Here there are 12 films with (100) faces, and the goal is the one whose ionisation energy comes to 5.38 eV, within 0.20 eV. Each candidate is calculated separately with PBE0@PBE, using GPAW 26.7.0. The crystal structures were relaxed beforehand with PBEsol, and these calculations start from those structures. The earlier calculations give us the band gap of every candidate, as the table shows:

| candidate | crystal structure | film | band gap (eV) |
|---|---|---|---|
| GeSnO4(100) | P-42_1m | 4.6 Å | 5.03 |
| Al3In2As5(100) | Imm2 | 4.1 Å | 3.08 |
| Li3Al2GaO6(100) | C2/m | 4.3 Å | 4.66 |
| GaPO4(100) | I-4 | 4.9 Å | 5.69 |
| AlBN2(100) | Pmn2_1 | 7.1 Å | 4.83 |
| HfMoO5(100) | Pmn2_1 | 5.7 Å | 4.91 |
| Pb4TeSe2S(100) | C2/m | 14.2 Å | 2.09 |
| Si2Ge3Sn(100) | I-4m2 | 4.1 Å, H-capped | 2.85 |
| GaInO3(100) | C2/m | 19.1 Å | 4.10 |
| AlInO3(100) | C2/m | 6.3 Å | 4.93 |
| RbAsC2N2(100) | – | 9 Å, As at the surface | 3.89 |
| SiGeN2O(100) | P2_1 | 9.6 Å | 5.06 |

Among earlier results for films with (100) faces, those with a larger band gap mostly have a higher ionisation energy, so that is what guides the choice here.

Our first pick is Al3In2As5(100). It comes out at 6.19 eV.

We're above the target, so we pick Si2Ge3Sn(100), whose band gap of 2.85 eV is smaller. That gives 5.42 eV.

Si2Ge3Sn(100) comes out at 5.42 eV, which meets the target, and the search ends after two runs.